**Looking among crystals that contain platinum for a set volume per atom**

Which of 10 crystals that contain platinum has a volume per atom of 13.7 Å³, to within 0.6 Å³? The volume per atom is calculated with PBEsol in VASP 6.6.1, one candidate at a time. Known in advance for every candidate is its mean atomic mass, given here.

| candidate | structure | mean atomic mass (u) |
|---|---|---|
| NiPt | Imm2 | 127 |
| Cs2Pd2PtS4 | Fmmm | 89 |
| Pt3SnTe8 | P2/m | 144 |
| Be12Pt | I4/mmm | 23 |
| Ca2ZrPtO6 | C2/m | 46 |
| PtPb2 | I4/mcm | 203 |
| ZnAlPdPt5 | I2_12_12_1 | 147 |
| ZnPt | NiAs type | 130 |
| Al2PtRh | C2/m | 88 |
| FePtSi4 | R-3m | 61 |

For crystals that contain platinum, earlier results link a higher mean atomic mass with a larger volume per atom in most cases. That trend steers the choice of candidate.

For Ca2ZrPtO6, the first candidate, the volume per atom is 11.9 Å³. Too low. The next candidate should have a higher mean atomic mass, so FePtSi4 (61 u) is tried. It gives 14.1 Å³. This crystal is the one sought. The search is complete after two runs.